# Searching crystals with the hcp structure for a given elastic constant C12

The aim is to find, among 10 crystals with the hcp structure, one with an elastic constant C12 of 244.0 GPa, within 9.0 GPa. Candidates are calculated one by one with r2SCAN in the unnamed code.

Each candidate's mean nearest-neighbour distance is already known from earlier calculations, as listed below.

```json
[
  {"candidate": "Lu", "mean nearest-neighbour distance (Å)": 3.3956},
  {"candidate": "Zr", "mean nearest-neighbour distance (Å)": 3.1900},
  {"candidate": "Re", "mean nearest-neighbour distance (Å)": 2.7428},
  {"candidate": "Ag", "mean nearest-neighbour distance (Å)": 2.8855},
  {"candidate": "Li", "mean nearest-neighbour distance (Å)": 3.0936},
  {"candidate": "Al", "mean nearest-neighbour distance (Å)": 2.8081},
  {"candidate": "Sc", "mean nearest-neighbour distance (Å)": 3.2299},
  {"candidate": "Os", "mean nearest-neighbour distance (Å)": 2.6763},
  {"candidate": "Na", "mean nearest-neighbour distance (Å)": 3.7577},
  {"candidate": "Tc", "mean nearest-neighbour distance (Å)": 2.7016}
]
```

Among crystals with the hcp structure, a larger mean nearest-neighbour distance has mostly gone with a lower elastic constant C12 in earlier results. The choice follows this trend. Ag comes first. Its elastic constant C12 is 90.0 GPa. Below the target. Os has a smaller mean nearest-neighbour distance, 2.6763 Å, and gives 239.9 GPa. This crystal meets the target of 244.0 GPa, and the search ends after two runs.